A crystal with a chosen formation energy, picked from crystals of space group P4/mmm

Search over 12 crystals of space group P4/mmm for a formation energy of -1.27 eV/atom, within 0.06 eV/atom. Method: r2SCAN. Program: VASP 6.6.1. One candidate per run. The mean nearest-neighbour distance of each candidate is known from earlier calculations. The table lists them.

| candidate | mean nearest-neighbour distance (Å) |
|---|---|
| Fe2CoNi4Pd | 2.50 |
| Rb2TaNbO6 | 2.19 |
| NiRu | 2.57 |
| CuSnPF | 2.25 |
| MgZnAg6 | 2.86 |
| RbLiH2 | 2.70 |
| TiVCN | 2.09 |
| LuAl2InAs4 | 2.74 |
| Ti3Pd5 | 2.66 |
| TiVAl2 | 2.73 |
| Ca2MgPN | 2.41 |
| NbPb2BiO6 | 2.23 |

In earlier data on crystals of space group P4/mmm, candidates whose mean nearest-neighbour distance is larger mostly also have a formation energy that is higher. The next pick relies on this.

Run 1 is CuSnPF. Its formation energy comes out as -0.73 eV/atom. Too high. Next is a crystal with a smaller mean nearest-neighbour distance, TiVCN at 2.09 Å. Result: -1.24 eV/atom. This is the crystal searched for. The search ends.